# Which biaxial strain in the (001) plane gives AlInAs2 (P-4m2) the right phonon-limited electron mobility at 300 K normal to the strained plane

Here we're looking for the biaxial strain in the (001) plane that gives AlInAs2 (P-4m2) a phonon-limited electron mobility at 300 K normal to the strained plane of 2560 cm²/(V s), within 9 cm²/(V s). The calculations are done with PBEsol in Quantum ESPRESSO. The mobility also draws on other calculations: HSE06 bands from VASP, and GGA electron–phonon couplings from Quantum ESPRESSO. We can only run it at -1, 0, +1 and +2 %, so those are the settings to pick from.

The first run, at 0 %, gives 2609 cm²/(V s). We're over the target. To see which way things go, we try -1 %, and that gives 2561 cm²/(V s). This is close enough to 2560 cm²/(V s), within the tolerance, so the search is done after two runs.